## On the thickness of a film with (001) faces required for a given band gap of HfO2 (I4_1/amd)

For HfO2 (I4_1/amd), the thickness of a film with (001) faces is sought at which the band gap comes to 3.61 eV, within 0.03 eV. Each run is a calculation with PBE in SIESTA 5.4.2. The set of settings at which calculations were possible is limited to 5.3, 7.9, 10.6 and 13.2 Å.

At 13.2 Å, the initial run yields 3.43 eV. A value that is too low at an extreme setting leaves only one direction open. Accordingly, 10.6 Å was examined next, and it gave 3.49 eV.

The direction was correct but the step too small. A further run at 7.9 Å yields 3.61 eV. The target is thus reached within the tolerance, and the search ends here.